## Screening point defects in crystals that contain tantalum for a target defect formation energy

Among 11 point defects in crystals that contain tantalum, one was sought whose defect formation energy came to 4.14 eV, to within 0.20 eV. The candidates were calculated one by one with PBE, using VASP. Values of the outward shift of the neighbours, known for each candidate from earlier work, are given in the table below.

```
candidate   crystal structure                                                     defect  mean outward shift of neighbours (Å)
TaSi2                  P6_222                               Si vacancy, cell of 26 atoms                                 −0.02
TiTaAl4                  Amm2                 Al vacancy (site 4 of 4), cell of 35 atoms                                 −0.02
HfTa2C3                 P-3m1                               Ta vacancy, cell of 23 atoms                                  0.06
NaLiTa2O6                  R3                        Li-on-Na antisite, cell of 40 atoms                                 −0.07
TaN                     P-62m                 Ta vacancy (3-fold site), cell of 35 atoms                                  0.04
Ti2Ta3NbC6                 Pm                 Ta vacancy (site 1 of 3), cell of 23 atoms                                  0.05
TaNbCN                   P3m1                          C-on-N antisite, cell of 36 atoms                                  0.00
TaRuN                  P4/nmm                               Ru vacancy, cell of 23 atoms                                 −0.03
K2TaNbO6               P4/mmm                                K vacancy, cell of 29 atoms                                  0.02
Ba2TaBiO6                I4/m                               Ba vacancy, cell of 29 atoms                                  0.14
TaW3Si8                  Pmmm  Si vacancy (next to 5 Si, 1 Ta and 4 W), cell of 23 atoms                                  0.00
```

Previous results had indicated that, among point defects in crystals that contain tantalum, a larger outward shift of the neighbours usually meant a higher defect formation energy, and candidates were chosen with this in view.

Starting with the Li-on-Na antisite in NaLiTa2O6, the calculation gave −0.25 eV. This was too low, so a crystal with a larger outward shift of the neighbours was taken next: the Ta vacancy in TaN, whose outward shift of the neighbours was 0.04 Å. It gave 4.24 eV. This crystal was therefore the one sought, and the search ended after two runs.